Which of these 9 crystals of space group P4/mmm reaches a formation energy of −0.84 eV/atom (within 0.07 eV/atom)? We check one candidate after another with PET-MAD-S 1.6 calculations in UPET.

The mean atomic mass is already known for every candidate, as listed below.

<table>
<tr><th>candidate</th><th>mean atomic mass (u)</th></tr>
<tr><td>TaNbC2</td><td>74.5</td></tr>
<tr><td>TiAlRu2</td><td>69.2</td></tr>
<tr><td>LiAsSe2</td><td>60.0</td></tr>
<tr><td>MgSn3Pb2S6</td><td>82.3</td></tr>
<tr><td>HgGeTeS</td><td>108.2</td></tr>
<tr><td>Al3CuRu2</td><td>57.8</td></tr>
<tr><td>Pt5Rh</td><td>179.7</td></tr>
<tr><td>Li4BrCl3</td><td>26.8</td></tr>
<tr><td>K2ClF</td><td>33.2</td></tr>
</table>

The choice is guided by a trend seen in earlier results for crystals of space group P4/mmm: the ones with a higher mean atomic mass mostly have a higher formation energy. The first candidate is MgSn3Pb2S6, and its formation energy comes out as −0.69 eV/atom. That is too high. The next candidate, TaNbC2, has a lower mean atomic mass (74.5 u) and gives −0.72 eV/atom. The result is above the target, so we move to a lower mean atomic mass and try TiAlRu2, at 69.2 u. It gives −0.80 eV/atom. This is close enough to the target of −0.84 eV/atom, so the search ends with this crystal after three runs.